Which of 11 crystals that contain lanthanum has a formation energy of −2.420 eV/atom, within 0.080 eV/atom, is determined by calculating the formation energy of one candidate at a time with PBE in VASP. The table below lists the mean nearest-neighbour distance of each candidate, taken from earlier calculations.

```
candidate,mean nearest-neighbour distance (Å)
Sr2LaTaO6 (P4/mmm),2.26
LaLuGa2O6 (P4/mmm),2.09
LaPd2Sb2 (P4/nmm),2.82
LiLaNi (P-62m),2.81
La2AgAu4Sn (R-3m),3.08
LaTi2BiO6 (P4/mmm),2.14
LaY3Al8 (P-4m2),2.94
CsLaCl4 (R-3m),2.97
LaYCu2O4 (C2/m),1.96
LaGaSe3 (R-3c),2.68
La2ZnPd (P4/mmm),3.21
```

For crystals that contain lanthanum, earlier results indicate that the formation energy is mostly higher where the mean nearest-neighbour distance is larger. This trend is used to select the next candidate.

The search begins with LaY3Al8, which gives −0.517 eV/atom.

Since the value exceeds the target, the search moves to a smaller mean nearest-neighbour distance and takes LaLuGa2O6 (2.09 Å). Its result is −2.470 eV/atom.

This meets the target within the tolerance, and the crystal sought is thus identified.